This search determines which of 12 crystals of three elements reaches a minimum direct gap of 5.39 eV within 0.20 eV. The minimum direct gap is obtained with B3LYP in VASP, for one candidate per run. Structural relaxation was performed separately, with r2SCAN.

For guidance, the previously known mean atomic mass of each candidate is listed.

| candidate | mean atomic mass (u) |
|---|---|
| SrMgTe2 (R-3m) | 91.78 |
| SrSnO3 (cubic perovskite) | 50.87 |
| ZnCdTe2 (Pmc2_1) | 108.25 |
| LiMnF3 (R-3) | 23.77 |
| Ce2HfO6 (P-3m1) | 61.64 |
| RbClO3 (R3m) | 33.78 |
| KTcO4 (I4_1/a) | 33.35 |
| Ba3SeS2 (P-3m1) | 92.51 |
| GeSnO4 (P2/c) | 42.56 |
| Si2GeO6 (C2) | 24.98 |
| GeSn2N4 (P2_1/m) | 52.30 |
| TiSi2O6 (C2/c) | 22.23 |

For crystals of three elements, earlier results indicate that mean atomic mass and minimum direct gap mostly move in opposite directions: a higher mean atomic mass goes with a smaller minimum direct gap. This relation is used to select candidates.

1. For GeSn2N4, the first crystal calculated, the minimum direct gap comes out as 2.25 eV.
2. The value is too low. TiSi2O6, with its lower mean atomic mass of 22.23 u, is calculated next and yields 5.37 eV.

This is the crystal that was looked for. No further candidates are examined.